# Finding the share of Ba replaced by Sr at which Ba3PbO (Pm-3m) reached a chosen formation energy

The question was at which share of Ba replaced by Sr Ba3PbO (Pm-3m) would have a formation energy of -1.4026 eV/atom, to within 0.0050 eV/atom. Calculations with PBE in VASP were used to answer it. For this question, the available settings were 0, 33.3, 66.7 and 100 %, and each run used one of these values.

I started at 100 %, which gave -1.4570 eV/atom. The value from the first run was too low, and that run had been made at one end of the range of settings. This left only settings on one side, and of these 66.7 % was run next, giving -1.4008 eV/atom. Since this lay within the tolerance, no further runs were needed, and two runs had been made in total.